This report covers a search among 14 crystals of space group R3m for a volume per atom of 26.259 Å³ within 0.300 Å³. Each candidate is calculated separately with GFN1-xTB in tblite 0.8.0.

The known mean atomic mass of each candidate is listed below.

```
candidate	mean atomic mass (u)
Ga5As3P2	64
B2AsP	32
Ga5SbAs2P2	68
AlIn6As2P5	73
Al5As4P	47
Ga5As4N	66
Ge5Sn2Pb	101
AlIn3As3P	78
GaIn4As3P2	82
Ga4InAs4N	71
GaIn3As3P	84
GeSn3	107
Si5Ge3	45
Al3In4As4P3	67
```

Guiding rule, from earlier results for crystals of space group R3m: the mean atomic mass and the volume per atom mostly rise together, so a higher mean atomic mass points to a larger volume per atom.

The first candidate is Si5Ge3. Its volume per atom comes out as 22.812 Å³.

Too low. Moving to a higher mean atomic mass, Ga5As3P2 (64 u) is calculated and yields 23.337 Å³.

This is too low, so a crystal with a higher mean atomic mass is next: AlIn3As3P, with 78 u. It gives 25.431 Å³.

Fitting a straight line to the last two results gives a mean atomic mass near 84 u. GaIn3As3P, with 84 u, is closest among those left and returns 26.204 Å³.

This crystal meets the target, and no further candidates need to be checked.